The isotropic strain that gives HfO2 (fluorite) a chosen band gap

Runs with PBE in the unnamed code search for the isotropic strain that brings the band gap of HfO2 (fluorite) to 3.83 eV, within 0.02 eV. The available settings are -3, -2.5, -2, -1.5, -1, -0.5, 0, +0.5, +1.5, +2, +2.5 and +3 %, and nothing in between can be run.

Starting at -1.5 % yields 3.86 eV. That is too high. One run cannot show which way to go, so a second one follows at +2 %. It gives 3.60 eV. A straight line through the last two runs reaches the target near -1.10 %. The nearest available setting is -1 %, which gives 3.82 eV. Here the search ends, since the result is within the tolerance.